This section searches for the biaxial strain in the (0001) plane that brings the minimum direct gap of SiC (wurtzite) to 3.878 eV, to within 0.010 eV, using PBE calculations in FLEUR MaX-R8.1. All structures used here had first been relaxed with PBEsol. For this question the available settings are -1, -0.5, 0, +0.5 and +1 %. No other values can be computed.

The result of the first run, at -1 %, is 4.099 eV. The first run used a setting at one end of the available range, and its result was too high. Only settings on one side of it remain, so the next run uses 0 %, which gives 3.970 eV. The last two results, joined by a straight line, reach the target at about +0.71 %. A run at +0.5 %, the nearest setting, gives 3.905 eV. That step was in the right direction but too small, and the next run is at +1 %. It yields 3.840 eV. Neither of the adjacent settings +0.5 % and +1 % gives a result within the tolerance, although the target of 3.878 eV lies between them. The nearer one is +0.5 %, with 3.905 eV. If the result varied linearly between them, the target would be reached at about +0.71 %.